The mean nearest-neighbour distance of InN (wurtzite) is to be brought to 2.1888 Å, within 0.0020 Å. The required biaxial strain in the (0001) plane is found by runs with PBEsol, done in SIESTA. Runs are possible only at -1.2, 0, +1.2 and +2.4 %.

The starting point is 0 %. There, 2.1756 Å is found. The present value is too low. The side to search is set by a known relation: stretching a crystal usually moves its atoms apart. Accordingly +1.2 % is used. It yields 2.1884 Å. The target of 2.1888 Å is therefore reached within the tolerance. The search stops here.